Calculations with MACE-MPA-0+D3(BJ) in MACE are used to find a biaxial strain in the (0001) plane for AlGaSbAs (P3m1). At that setting, the mean nearest-neighbour distance should equal 2.5012 Å within 0.0020 Å. Only the settings -2, -1, 0, +1 and +2 % can be computed. Values between them are not available.

The first setting is -1 %. It gives 2.4918 Å. The current value is too low. We recall that stretching a crystal usually moves its atoms apart. This points to 0 % as the next setting, and the calculation gives 2.5024 Å. This is within the tolerance. No further run is needed. An interpolation between the runs places the exact value of 2.5012 Å at about -0.11 %.